# Finding the strain along [0001] under uniaxial stress that gives Ge3N4 (P6_3/m) a target band gap

We look for the strain along [0001] under uniaxial stress at which Ge3N4 (P6_3/m) has a band gap of 3.234 eV, within 0.008 eV, and run HSE06@PBE calculations in GPAW to find it. The crystal structures come from an earlier relaxation with PBE. For this question, the data set offers runs at -1.6, -0.8, 0, +0.8 and +1.6 % and nowhere else.

The first run, at −1.6 %, gives 3.296 eV. A value that is too high at the outermost setting leaves only one direction open. The search therefore tries 0 % next and obtains 3.261 eV.

From a linear estimate through the last two points, the target lies near +1.23 %. We take +1.6 %, the nearest setting, and get 3.132 eV. The runs at 0 % and +1.6 % enclose the target. A run at +0.8 %, between the two, yields 3.230 eV. The result is close enough to the target, and no further run is needed.

The following table records all runs from this section in the order they ran.

| strain (%) | band gap (eV) |
|---|---|
| −1.6 | 3.296 |
| 0 | 3.261 |
| 1.6 | 3.132 |
| 0.8 | 3.230 |